The task here is to pick out, from 10 crystals that contain magnesium, one with a band gap of 3.5 eV to within 0.1 eV. The band gap is calculated one crystal after another, using DD-PBE0 in the unnamed plane-wave code. These runs start from structures that r2SCAN had already relaxed. The candidates, with their mean atomic mass, which is known already:

| candidate | mean atomic mass (u) |
|---|---|
| MgSe (NiAs type) | 51.64 |
| MgTe (wurtzite) | 75.95 |
| MgS (NiAs type) | 28.18 |
| Mg6SeS5 (P-62m) | 32.09 |
| Mg3SeS2 (Cmcm) | 36.00 |
| Mg6Se5S (P-62m) | 47.73 |
| Mg2SeS (I-42d) | 39.91 |
| MgZnSeS (Cc) | 50.18 |
| MgZn3Se2S2 (C2) | 55.31 |
| Mg3ZnSe2S2 (C2) | 45.04 |

Among crystals that contain magnesium, a higher mean atomic mass has mostly gone with a smaller band gap in earlier results, so the search uses that as a guide.

1. First candidate: MgZn3Se2S2. Its band gap comes out at 3.3 eV.
2. That's too low, so next is a crystal with a lower mean atomic mass: MgZnSeS, at 50.18 u. It gives 3.7 eV.
3. The last two results, joined by a straight line, point to a mean atomic mass of about 52.75 u. Among the candidates left, MgSe is nearest, with 51.64 u, and gives 3.5 eV.

That is the one. Finished after three runs.